The density of crystals of space group P6/mmm and the choice of one crystal to match a target

We searched among 11 crystals of space group P6/mmm for one with a density of 7.22 g/cm³, within 0.20 g/cm³, calculating the density of one candidate at a time with PBE in VASP 6.6.1. For every candidate, the mean atomic mass had been known beforehand. The table below gave it.

| candidate | mean atomic mass (u) |
|---|---|
| LiS3 | 25.78 |
| AlAs5 | 66.93 |
| Ta2GaN3 | 78.94 |
| ZrPd3Ge2 | 92.62 |
| Bi2TeO3 | 98.93 |
| ScPb2 | 153.12 |
| KBe4I | 33.67 |
| TaBr2 | 113.59 |
| Na4TmSb | 63.77 |
| TaO5 | 43.49 |
| Li3ZrN | 25.21 |

For crystals of space group P6/mmm, earlier results indicated that a higher mean atomic mass mostly went with a higher density. We used this to choose among the candidates. A first run was made for LiS3, giving 2.04 g/cm³. The last value fell short of the target, so Bi2TeO3, with its higher mean atomic mass of 98.93 u, was calculated next, giving 8.89 g/cm³. According to a straight line through the two latest points, the target corresponded to a mean atomic mass near 81.10 u. We chose Ta2GaN3, whose mean atomic mass of 78.94 u came closest, and obtained 10.54 g/cm³. The result for Ta2GaN3 moved away from the target, against the rule of thumb, so mean atomic mass was not all that counted. The search went on. Being too high, the result led to the choice of TaO5, a crystal with a lower mean atomic mass of 43.49 u, which yielded 7.13 g/cm³. With the value inside the tolerance around the target of 7.22 g/cm³, this crystal was the answer, found after four runs.